At which biaxial strain in the (0001) plane the maximum zone-centre phonon frequency without LO shift of AlIn2Sb2As (P3m1) reaches 313.4 cm⁻¹, within 0.4 cm⁻¹, is determined below by a series of LDA calculations in CP2K 2026.2. The available runs are restricted to the settings 0, +1, +2 and +3 %.

The search starts at 0 %, where the result is 319.1 cm⁻¹. Because the initial run was made at the extreme setting and its value was too high, the search could continue in one direction only. At +1 % the value is 316.3 cm⁻¹. The last two results, joined by a straight line, reach the target at roughly +2.0 %. At +2 %, the nearest available setting, the result is 313.6 cm⁻¹. The value is within the tolerance of the target, so the search stops here, after three runs in total.

A record of all runs, in the sequence performed, is given in the table below.

| strain (%) | max. phonon at Γ, no LO shift (cm⁻¹) |
|---|---|
| 0 | 319.1 |
| 1 | 316.3 |
| 2 | 313.6 |